Among 13 crystals that contain germanium, I searched for a band gap of 0.58 eV within 0.07 eV, running rSCAN in GPAW for one candidate at a time. Geometries come from an earlier relaxation with r2SCAN.

Mean atomic mass is available for all candidates beforehand:

```
candidate    structure  mean atomic mass (u)
Ni3Ge       Cu3Au type                    62
Si4GeSn           P3m1                    51
Si3Ge5           P-43m                    56
ZnCuAgGeS4         I-4                    55
SiGeSn              Cm                    73
Na3AgGe2S6          P1                    43
GeSn14C          F-43m                   109
PdPt3Si3Ge          Pm                   106
Si3Ge4Sn            Cm                    62
Ge3TeSeS          P3m1                    76
GeSn3               Cc                   107
NaAgGeS3          P2_1                    50
NaAg3Ge2S6          P1                    57
```

In crystals that contain germanium, the mean atomic mass and band gap have mostly moved in opposite directions in earlier results: a higher mean atomic mass, a smaller band gap. That is used to pick the next candidate. I started with NaAgGeS3. Result: 1.82 eV. Above target, so the next candidate has a higher mean atomic mass: PdPt3Si3Ge at 106 u. It gives 0.00 eV. That is below target. Next is Ge3TeSeS, with a lower mean atomic mass of 76 u. Result: 0.58 eV. That is close enough to 0.58 eV to be within the tolerance, so this crystal is the one sought.